Among 8 crystals of space group Imm2, we want one with an effective electron mass of 0.12 mₑ, give or take 0.02 mₑ. The calculations use SCAN in VASP 6.6.1 and treat one candidate per run. The crystal structures were relaxed beforehand with r2SCAN, a different method from the one used for these values. The following table gives the band gap for each candidate, as obtained in earlier calculations.

| candidate | band gap (eV) |
|---|---|
| Cd5TeSeS3 | 0.817 |
| LaSc3Se6 | 1.007 |
| AlIn2As2P | 0.893 |
| LaSc3S6 | 1.393 |
| Mg2SiH2O5 | 4.961 |
| LaSc3O6 | 4.136 |
| Al5GaIn2As8 | 1.004 |
| Zn5TeSeS3 | 1.518 |

In earlier results for crystals of space group Imm2, the effective electron mass has mostly been larger where the band gap is larger, so the band gap serves as a guide for picking candidates.

The first candidate is Zn5TeSeS3, and its effective electron mass comes out as 0.15 mₑ.

The result is above the target. We move to a crystal with a smaller band gap, LaSc3S6 at 1.393 eV, and obtain 0.71 mₑ.

The result for LaSc3S6 moved away from the target, against the rule of thumb, so the band gap is not all that counts. The search goes on. Since the value is too high, we pick Cd5TeSeS3, whose band gap is smaller at 0.817 eV. The calculation gives 0.11 mₑ.

That settles it after three runs: this crystal is the one we were looking for.